## Biaxial strain in the (001) plane and the in-plane stress of FeNi (P4/mmm)

Calculations with PET-OMat-S in UPET are used to find the biaxial strain in the (001) plane at which FeNi (P4/mmm) attains an in-plane stress of -1.8 GPa, to within 0.3 GPa. Calculations are available only at the settings -1.5, -0.75, +0.75 and +1.5 %.

Starting at +0.75 %, the calculation returns 1.5 GPa. Physical reasoning fixes the next step. The present value is too high, and more stretching needs more tensile stress, so the search continues with -1.5 %, giving -3.7 GPa. Following a straight line through the two latest results leads to about -0.68 %. The nearest setting, -0.75 %, produces -1.7 GPa. This is within the tolerance, and the search ends after three runs.